# Density of states near the Fermi level across crystals of space group R3m

Goal: find, among 12 crystals of space group R3m, a crystal whose density of states near the Fermi level is 0.84 states/eV per atom within 0.02 states/eV per atom. Calculations use PBEsol in SIESTA, one candidate at a time. The table below collects the volume per atom of each candidate, known from previous calculations.

```
candidate    volume per atom (Å³)
In2AsN                       21.8
HfTaSiC                      14.5
Ga2In2GeTe5                  27.2
Hf2Mo2N3                     12.1
MgRuP2                       20.5
Ga4SiPb                      21.1
Cu3AsSe3S                    20.9
Zr2Hf2N3                     13.3
TiCrC                        11.1
Ag3Au3Sb2                    18.9
HfMoSiC                      14.0
Ni4AgPdSn2                   14.2
```

Within crystals of space group R3m, earlier results mostly pair a larger volume per atom with a lower density of states near the Fermi level. The selection follows this. For Ag3Au3Sb2, the first candidate, the calculated density of states near the Fermi level is 0.39 states/eV per atom. Too low. Next is TiCrC, which has a smaller volume per atom (11.1 Å³), giving 0.84 states/eV per atom. This is the crystal we were looking for, so the search stops here.